The goal is to find which of 12 crystals that contain zinc has an electronic permittivity of 5.703, within 0.100. The electronic permittivity is calculated with PBEsol in VASP 6.6.1, one candidate at a time.

Earlier calculations provide the minimum direct gap of all candidates. These values are listed below.

| candidate | minimum direct gap (eV) |
|---|---|
| ZnCN2 (I-42d) | 3.86 |
| CaZn2Cd3S6 (P3m1) | 1.38 |
| Mg2ZnCdS4 (R-3m) | 1.45 |
| Mg3ZnO4 (P4/mmm) | 3.50 |
| ZnS (NiAs type) | 1.75 |
| MgZnBeTe3 (P3m1) | 1.77 |
| MgZn5S6 (P3m1) | 2.15 |
| MgZnGeO4 (Imma) | 1.88 |
| SrZnNF (P4/nmm) | 1.35 |
| MgZnO2 (P4mm) | 2.87 |
| K2ZnC2O6 (R-3m) | 2.88 |
| MgZnW2O8 (P2) | 3.13 |

We use a trend to guide the search. For crystals that contain zinc, earlier results link a larger minimum direct gap to a lower electronic permittivity in most cases.

The first candidate is MgZnBeTe3. Its electronic permittivity comes out as 7.382. The last result is above the target. So I looked for a larger minimum direct gap. MgZn5S6 has a minimum direct gap of 2.15 eV and gives 5.704. The result lies within the tolerance. This crystal is the answer, found after two runs.